The question for FeCo2Ni3 (C2/m) is at which pressure its lattice parameter a reaches 7.9105 Å, within 0.0100 Å. We answer it with EAM calculations in LAMMPS. We can run the calculations at 0, 5, 10 and 20 GPa and at no other settings.

The first run, at 10 GPa, gives 7.7688 Å.

So far the result is too low. We know that pressure usually shortens the lattice parameters, so that points to 5 GPa as the next setting. It gives 7.8346 Å.

A linear estimate from the last two points puts the target near -0.8 GPa, so we run the closest setting, 0 GPa, and get 7.9082 Å.

Close enough to the target of 7.9105 Å, so we are done after three runs.